This brief seeks the strain along [1-100] under uniaxial stress that brings the uniaxial stress of SiSnC2 (P3m1) to 3.86 GPa within 0.90 GPa, using PET-MAD-S 1.6 in UPET 0.3.1. Only the following settings can be calculated: -3, -1.5, +1.5 and +3 %.

The search starts at −1.5 %, which gives −4.62 GPa.

Current value: too low. As more stretching needs more tensile stress, the search turns to +3 %, which returns 8.60 GPa.

A straight line through the last two runs reaches the target at about +1.4 %. The nearest available setting is +1.5 %, which gives 4.41 GPa.

With 4.41 GPa at +1.5 %, the target of 3.86 GPa is reached after three runs.